The goal is the pressure at which Ag2Pd (Immm) has a volume per atom of 16.596 Å³, to within 0.060 Å³. Each run uses PBE in SIESTA. Calculations can be done for 0, 3, 6 and 9 GPa and for no other setting.

We start at 0 GPa and get 16.996 Å³. The value so far is too high. Since pressure lowers the volume per atom, the next setting is 3 GPa. It gives 16.568 Å³. Close enough to the target of 16.596 Å³. The search ends after two runs.